**Tuning the density of BiSb3Te6 (R3m) by adjusting the strain along [1-100] under uniaxial stress**

The question is simple: for which strain along [1-100] under uniaxial stress does the density of BiSb3Te6 (R3m) come to 6.994 g/cm³, within a margin of 0.006 g/cm³? Calculations with PBE+D3(BJ) in VASP 6.6.1 supply the answer. Any answer has to come from a short list, since runs are available at -3.6, -2.4, -1.2 and 0 % and nowhere in between.

The first run, at -2.4 %, gives 7.011 g/cm³.

So far the value is too high. Since stretching a crystal usually lowers its density, the next setting to try is -1.2 %, which gives 6.983 g/cm³. No available setting hits the target. The neighbouring settings -2.4 % and -1.2 % bracket 6.994 g/cm³, yet both miss it by more than the tolerance allows. The nearest result comes from -1.2 %, with 6.983 g/cm³. Interpolating linearly between them puts the target at roughly -1.7 %.